Searching crystals that contain indium for a desired band gap

Among 15 crystals that contain indium, we look for one with a band gap of 2.10 eV, within 0.10 eV, calculating the band gap with r2SCAN+D4 in VASP for one candidate at a time. All structures were taken from an earlier relaxation with PBE.

The mean atomic mass is already known for every candidate and is listed below.

```
candidate,structure,mean atomic mass (u)
GaInP2,Cm,62
Mg2AlGaIn2O8,Pm,36
In2CdO4,spinel,58
AlInO3,R3c,38
KInSe2,I-42d,78
AlIn,P4/mmm,71
In4SeS5,C2,70
GaInO3,R32,47
GaIn4As2N3,R3m,72
AlInBi2,R-3m,140
Ga2InSb2As,P3m1,95
In4AsP3,P-43m,78
InAs,zinc blende,95
In7CCl12,R-3,62
GaInBi2O6,P-6m2,70
```

Earlier results for crystals that contain indium show that those with a higher mean atomic mass mostly have a smaller band gap, and we use this to guide the choice among them.

Calculating GaInP2 first, we find a band gap of 1.15 eV. To bring the result up, we pick a crystal with a lower mean atomic mass, namely AlInO3 (38 u), and obtain 2.89 eV. A straight line through the last two results puts the target at a mean atomic mass of about 49 u. Of the candidates left, GaInO3 comes nearest, with 47 u, and it gives 2.07 eV. This is close enough to 2.10 eV to satisfy the tolerance, and we take this crystal as the result.